Biaxial strain in the (001) plane as a means of adjusting the density of NbVS4 (Cmmm)

Calculations with MACE-MPA-0 in MACE 0.3.16 were used to find the biaxial strain in the (001) plane at which NbVS4 (Cmmm) has a density of 3.821 g/cm³, within 0.007 g/cm³. The calculations are limited to 0, +1, +2 and +3 %.

A first calculation at +1 % yielded 3.924 g/cm³. So far the result is too high. It is known that stretching a crystal usually lowers its density. The search therefore moves to +3 %. There the value is 3.824 g/cm³. This meets the tolerance. In total, the search required two runs.